# A search for a set mean nearest-neighbour distance across crystals that contain antimony

We search 8 crystals that contain antimony for a mean nearest-neighbour distance of 2.5153 Å within 0.0300 Å, running PBE in the unnamed plane-wave code on one candidate after another.

We have the mean atomic mass for all candidates in advance, as listed here.

<table>
<tr><th>candidate</th><th>structure</th><th>mean atomic mass (u)</th></tr>
<tr><td>KSbSe2</td><td>P2/c</td><td>79.70</td></tr>
<tr><td>ZrWSb2O2</td><td>Cm</td><td>91.76</td></tr>
<tr><td>Ga2SbP</td><td>Pmc2_1</td><td>73.05</td></tr>
<tr><td>AgSbO3</td><td>C2/c</td><td>55.53</td></tr>
<tr><td>AlGa3SbAs2P</td><td>Cm</td><td>67.34</td></tr>
<tr><td>TaSbP4O10</td><td>Pc</td><td>36.66</td></tr>
<tr><td>GaSb3N4</td><td>P-43m</td><td>61.38</td></tr>
<tr><td>CaOs4Sb12</td><td>Im-3</td><td>133.07</td></tr>
</table>

Among crystals that contain antimony, those with a higher mean atomic mass mostly have a larger mean nearest-neighbour distance, according to earlier results. We use this to choose the next candidate.

1. First, GaSb3N4 yields 2.1368 Å.
2. To raise the value, we pick a crystal with a higher mean atomic mass, ZrWSb2O2 at 91.76 u. It gives 2.2394 Å.
3. Too low. The next choice is CaOs4Sb12, with a higher mean atomic mass of 133.07 u, and it returns 2.7073 Å.

The search ends without a match. The results so far and the search rule put the wanted crystal at a mean atomic mass between 91.76 u and 133.07 u, but no untried candidate falls in that range. The closest result belongs to CaOs4Sb12, at 2.7073 Å.